Target volume per atom of Be2PtRu (P4/mmm): scan over pressure

The question was at which pressure the volume per atom of Be2PtRu (P4/mmm) would come to 10.855 Å³, with a tolerance of 0.020 Å³. Calculations with r2SCAN+rVV10 in the unnamed code were used to answer it. The available settings were 0, 2, 4, 6 and 8 GPa, and no runs were made at other values.

A first run was made at 6 GPa. It gave 10.593 Å³. The value at that point was too low. Since pressure lowers the volume per atom, the next run used 4 GPa, which gave 10.675 Å³. A linear estimate from the last two runs put the target at about −0.4 GPa, so we ran at 0 GPa, the closest setting available. It gave 10.849 Å³. The search ended at 0 GPa, where the result of 10.849 Å³ met the target. It had taken three runs.